The aim was to find, among 14 crystals that contain gallium, a crystal with a band gap of 4.00 eV within 0.10 eV. Calculations used PBE in SIESTA, one candidate after another. Structural relaxation had been done with PBEsol before these calculations.

The table gives the mean atomic mass, known beforehand for all candidates.

| candidate | structure | mean atomic mass (u) |
|---|---|---|
| Ti3Ga2Cu3B | Amm2 | 53.8 |
| GaFe2N | P2_1 | 48.9 |
| GaInSbP | P3m1 | 84.3 |
| Sc2AlGaN4 | Imm2 | 30.3 |
| MgZnGa4O8 | F-43m | 35.5 |
| MgZnAl3GaO8 | R3m | 26.3 |
| Y2GaBN4 | Pm | 39.3 |
| Al2GaInSbAs3 | P2_1 | 73.1 |
| Sc6GaN7 | Immm | 31.3 |
| GaCo | CsCl type | 64.3 |
| Y2AlGaN4 | Cm | 41.3 |
| V2AlGaSe8 | C2 | 69.2 |
| Ga2SbAs | Cm | 84.0 |
| GaInN2 | R3m | 53.1 |

Among crystals that contain gallium, a higher mean atomic mass mostly goes with a smaller band gap, according to earlier results. This trend guided the search.

The first candidate is GaFe2N. Its band gap is 0.00 eV. The result falls short of the target. MgZnAl3GaO8, with its lower mean atomic mass of 26.3 u, gives 4.05 eV. The result is within the tolerance, so the search ends with this crystal after two runs.